Among 9 crystals that contain gallium, we search for one with a minimum direct gap of 0.47 eV, within 0.09 eV, calculating each candidate in turn with PBE+D3(BJ) in SIESTA 5.4.2.

The following table collects the volume per atom of each candidate, as known from earlier calculations.

```
candidate,volume per atom (Å³)
Ga2O3 (R-3c),10.05
GaAlAs2 (P3m1),23.17
AlGa3In2P6 (P3m1),22.36
Ga4SbAsP2 (P-42m),23.36
Ga8As3P5 (Pm),21.58
LiGaCl4 (C2/m),21.24
GaN (wurtzite),11.65
Ga4In4As3P5 (Cm),24.17
Al2Ga2InSb5 (Imm2),30.53
```

In earlier results for crystals that contain gallium, candidates whose volume per atom is larger mostly have a minimum direct gap that is smaller. This guides which one the search tries.

The search starts with Al2Ga2InSb5. Its minimum direct gap is 0.36 eV. To raise the value, we try Ga4In4As3P5, with a volume per atom of 24.17 Å³, which is smaller. It returns 0.53 eV. The result meets the target of 0.47 eV, so this crystal is the answer.